The target is a minimum direct gap of 1.73 eV, within 0.10 eV. The candidates are 10 crystals of three elements. One candidate at a time is calculated with PBEsol in Quantum ESPRESSO. The mean atomic mass of each candidate is already known. The table lists it.

\begin{tabular}{lr}
\hline
candidate & mean atomic mass (u) \\
\hline
Ca3CdO4 (Cmmm) & 37.1 \\
Li2HfN2 (P-3m1) & 44.1 \\
ZnCd2Se3 (P3m1) & 87.9 \\
YCuO2 (R-3m) & 46.1 \\
Na3Ag2F5 (R-3m) & 38.0 \\
Sc6InN7 (R-3m) & 34.5 \\
ScAl7N8 (Cm) & 21.6 \\
MgBe2P2 (P-3m1) & 20.9 \\
CaHfN2 (P4/nmm) & 61.6 \\
Mg4ZnO5 (I4/mmm) & 24.3 \\
\hline
\end{tabular}

Earlier results for crystals of three elements show a trend. Those with a higher mean atomic mass mostly have a smaller minimum direct gap. This guides the choice of candidate.

Candidate one is Li2HfN2. The calculated value is 2.71 eV.

The value is too high. The search moves to a higher mean atomic mass. For CaHfN2, with 61.6 u, the result is 1.79 eV.

The crystal matches the target within the tolerance. No further candidates are needed.